Using EAM in LAMMPS 22 Jul 2025, we search for the biaxial strain in the (100) plane at which WMo4 (I4/m) has a volume per atom of 15.959 Å³, to within 0.020 Å³. Calculations are available only at 0, +0.5, +1 and +1.5 %.

The calculation at 0 %, the starting point, gives 15.725 Å³. It is known that stretching a crystal usually gives it more volume. As the result was too low, the search moved to +1 % and obtained 15.905 Å³. Drawing a straight line through the last two results gives about +1.30 % for the target. At +1.5 %, the nearest setting available, the result is 15.994 Å³. Although 15.959 Å³ falls between the results for the adjacent settings +1 % and +1.5 %, neither lies within the tolerance. The closest result is 15.994 Å³, from +1.5 %. A linear estimate between the two places the target at about +1.30 %.

In order of execution, the runs are as follows.

<table>
<tr><th>strain (%)</th><th>volume per atom (Å³)</th></tr>
<tr><td>0</td><td>15.725</td></tr>
<tr><td>1</td><td>15.905</td></tr>
<tr><td>1.5</td><td>15.994</td></tr>
</table>